Which of 11 crystals that contain titanium has a minimum direct gap of 3.373 eV, within 0.090 eV? To find out, I calculated the minimum direct gap with vdW-DF-cx in SIESTA for one candidate after another. Earlier calculations give the mean nearest-neighbour distance for all candidates. I list them below.

```
candidate     structure  mean nearest-neighbour distance (Å)
TiS3             P2_1/m                                 2.27
TiZnCu2Se4        I-42m                                 2.43
Rb2Ti2Au2PN3       Fmm2                                 2.16
BaSrTi2O6            Pm                                 2.08
Ba2TiPbO6        P4/mmm                                 2.19
BaTiO3             P4mm                                 2.10
TiSiO4             Pmma                                 1.69
TiSiO4             Cmmm                                 1.84
HfTi3N4Cl4         Cmm2                                 2.16
Li2TiWO6             R3                                 1.89
TiO2             P2_1/c                                 1.92
```

The choice of candidates follows earlier results for crystals that contain titanium: there, those whose mean nearest-neighbour distance is larger mostly have a minimum direct gap that is smaller.

1. The first candidate was TiO2. Its minimum direct gap came out as 2.219 eV.
2. The result was below the target, so the next run was TiSiO4 (Pmma), with its smaller mean nearest-neighbour distance of 1.69 Å. It gave 3.406 eV.

Since this result is within the tolerance, I stopped here. This is the crystal the search was for.